The goal is to find which of 11 crystals of space group P-4m2 has a density of 15.417 g/cm³, within 0.400 g/cm³. The density is calculated with PBEsol in VASP, one candidate at a time. The mean atomic mass is already known for every candidate. It is listed in the table below.

| candidate | mean atomic mass (u) |
|---|---|
| Hf2CoPt3Si4 | 111.3 |
| Be2TeS | 44.4 |
| Mg3HgS4 | 50.2 |
| LiNiO2 | 24.4 |
| Si14GeC | 29.9 |
| AlInP2 | 50.9 |
| NbGa2W5 | 143.9 |
| Cu2BrCl | 60.6 |
| In3AuSb2Te2 | 130.0 |
| HgZnTe2 | 130.3 |
| MgNb6In | 87.1 |

The choice of candidate follows earlier results. For crystals of space group P-4m2, the mean atomic mass and the density mostly rise together.

First, HgZnTe2 is calculated. The result is 6.957 g/cm³. Since the value is too low, the search moves to a higher mean atomic mass. The next candidate is NbGa2W5, with 143.9 u. It gives 15.538 g/cm³. The target of 15.417 g/cm³ is met within the tolerance. The search over crystals took two runs.